## Control of the band gap of Mg2Zn3CdSe6 (P3m1) by way of the biaxial strain in the (11-20) plane

The aim is to find the biaxial strain in the (11-20) plane at which Mg2Zn3CdSe6 (P3m1) has a band gap of 2.800 eV, to within 0.002 eV. Each run uses PBE0@PBE in GPAW 26.7.0. The crystal structures were relaxed beforehand with PBEsol. The accessible settings are limited to -1, -0.5, 0, +0.5 and +1 %.

The first run, at 0 %, gives 2.794 eV.

The value is below the target, but the direction of change is not yet known. At +0.5 %, a second run gives 2.742 eV.

As the previous step went in the wrong direction, the next run is made on the other side, at -1 %. It gives 2.805 eV.

The target lies between the results at -1 % and 0 %. The next run, at -0.5 %, gives 2.801 eV.

The search ends here, after four runs. The result is within the tolerance.

For exactly 2.800 eV, interpolation between the runs suggests a setting of about -0.429 %.